# Finding the biaxial strain in the (001) plane at which CaV4CuO12 (P-1) reaches a target in-plane stress

We sought the biaxial strain in the (001) plane at which the in-plane stress of CaV4CuO12 (P-1) reaches -1.2 GPa, within 0.1 GPa, using PET-OMat-S calculations in UPET. Only the settings -1.5, -0.75, +0.75 and +1.5 % are accessible in the present set of runs.

Our initial setting of +1.5 % gives 1.0 GPa. At this stage the result was too high. It is known that more stretching needs more tensile stress, so +0.75 % was chosen next, giving 0.6 GPa. The last step went in the right direction but not far enough, so we continued to -1.5 %, which gives -1.2 GPa. The result agrees with the target of -1.2 GPa within the tolerance, so the search stopped here.

For completeness, the table below gives every run described above in chronological order.

```
strain (%)  in-plane stress (GPa)
1.5                           1.0
0.75                          0.6
-1.5                         -1.2
```